Which of 8 crystals that contain cadmium has an effective electron mass within 0.009 mₑ of 0.204 mₑ? Candidates are calculated one by one with HSE06 in the unnamed plane-wave code. The crystal structures were relaxed with r2SCAN before these calculations. Earlier calculations provide the minimum direct gap of all candidates. They are collected in the table below.

```
candidate	structure	minimum direct gap (eV)
CdAg2GeSe4	I-42m	0.846
CdCu2SiSeS3	Cm	2.091
Al4CdAs4Se	R3m	2.383
Al4CdAs4Te	R3m	1.562
TiCdN2	P3m1	1.689
CdAg2SiSe4	I-42m	1.429
Al4CdAs4S	R3m	2.391
Cd2Ge2Sb3P	C2	0.355
```

Among crystals that contain cadmium, a larger minimum direct gap has mostly gone with a larger effective electron mass in earlier results. The choice of candidates follows this trend.

Starting with Cd2Ge2Sb3P, the result is 0.031 mₑ.

The value falls short of the target, so the search moves to a larger minimum direct gap. CdAg2SiSe4, at 1.429 eV, gives 0.139 mₑ.

On a linear estimate, the target corresponds to a minimum direct gap of about 2.075 eV. Among the candidates not yet tried, CdCu2SiSeS3 is closest with 2.091 eV. Its result is 0.203 mₑ.

The result matches the target of 0.204 mₑ within the tolerance, so this crystal is the one sought.